For CuC2S2N2 (P-1), the biaxial strain in the (010) plane is sought at which the volume per atom equals 16.42 Å³ within 0.04 Å³. The search uses vdW-DF-cx as implemented in SIESTA 5.4.2. Calculations can be run only at the following settings: -1, 0, +1 and +2 %.

The first run, at 0 %, gives 16.67 Å³. It is known that stretching a crystal usually gives it more volume. With the present value too high, the search therefore moves to -1 %, which returns 16.40 Å³. This is within tolerance of the target, so the search ends here. By interpolation between the calculated points, the value would equal 16.42 Å³ at roughly -0.93 %.